**Matching a target Young's modulus within crystals of space group Fmmm that contain silicon**

Search among 11 crystals of space group Fmmm that contain silicon for a Young's modulus of 235 GPa within 6 GPa, calculating one candidate at a time with PET-OMAD-S in UPET. From earlier calculations, the candidates have the following formation energies.

```
candidate,formation energy (eV/atom)
HfMoSi,-0.56
NbMoSi,-0.49
VW2Si6,-0.48
ZrMoSi,-0.58
Pt6Si2Ge,-0.62
NbW2Mo2Si10,-0.53
TaW2Si6,-0.46
ZrTaSi,-0.73
NbW2Si6,-0.49
TiMoSi,-0.61
TaMoSi,-0.48
```

Among crystals of space group Fmmm that contain silicon, a higher formation energy has mostly gone with a higher Young's modulus in earlier results. The choice follows this.

The first candidate, ZrTaSi, gives 228 GPa. The result is too low, so Pt6Si2Ge follows, its formation energy higher at -0.62 eV/atom. Result 137 GPa. Against the rule of thumb, Pt6Si2Ge lies further from the target. Formation energy is not the whole story. Continuing. To raise the result, the next candidate has a higher formation energy: NbMoSi at -0.49 eV/atom, yielding 248 GPa. The result is too high, so NbW2Mo2Si10 follows, its formation energy lower at -0.53 eV/atom. Result 366 GPa. Contrary to the guide, NbW2Mo2Si10 is further off. Formation energy alone does not set the result. Continuing. To bring the result down, ZrMoSi was tried, having a lower formation energy of -0.58 eV/atom. It gives 237 GPa. That meets the target. The search ends with this crystal after five runs.